The search covers 9 crystals with the cubic perovskite structure. The goal is a Debye temperature of 608 K within 9 K, calculated for each candidate in turn with HSE06 in VASP 6.6.1. The following table shows, for each candidate, the mean nearest-neighbour distance that earlier calculations report.

| candidate | mean nearest-neighbour distance (Å) |
|---|---|
| LiTaO3 | 2.124 |
| BaZrO3 | 2.270 |
| KTaO3 | 2.159 |
| SrTiO3 | 2.110 |
| CaSiO3 | 1.933 |
| SrSnO3 | 2.198 |
| NaTaO3 | 2.134 |
| TaAgO3 | 2.143 |
| CsPbBr3 | 3.228 |

Past results for crystals with the cubic perovskite structure guide the search. In these crystals a larger mean nearest-neighbour distance mostly means a lower Debye temperature.

You start with TaAgO3, which gives 492 K. To raise the value, you take CaSiO3, with a smaller mean nearest-neighbour distance (1.933 Å), and obtain 999 K. From a linear estimate, the target sits at a mean nearest-neighbour distance of about 2.095 Å. SrTiO3, with 2.110 Å, is the nearest candidate left and gives 712 K. That is too high, so the next candidate has a larger mean nearest-neighbour distance: NaTaO3, with 2.134 Å. It gives 613 K. That matches the target of 608 K, and the search ends after four runs.